Using GPAW 26.7.0 with PBEsol, we go through 11 crystals that contain selenium, one at a time, to find a band gap of 0.426 eV within 0.070 eV.

Here is the formation energy of each candidate, as found in earlier calculations.

```
candidate    structure  formation energy (eV/atom)
Mg3TeSe2        P6_3mc                       -1.07
Sb4SeS3I4           Pm                       -0.43
Hg4Pb4SeS7          Cm                       -0.26
HfSnSe4          P-4m2                       -0.63
Ti3SnSe8           P-4                       -0.66
Li3AuSe2          Cmme                       -0.72
Na3AsSe3           R3c                       -0.77
PbSeO3          P2_1/m                       -1.06
GeBi2Te2Se2      I-4m2                       -0.10
Cd3HgSeS3           Pm                       -0.52
Mg3Cd3SeS5          Cm                       -1.00
```

Earlier results for crystals that contain selenium show that those with a higher formation energy mostly have a smaller band gap. We use this to guide the choice.

First up is Ti3SnSe8. Its band gap is 0.856 eV. We need to come down, so we try a higher formation energy: Cd3HgSeS3 at -0.52 eV/atom, which gives 0.377 eV. That meets the target of 0.426 eV, and this crystal is the one we were after.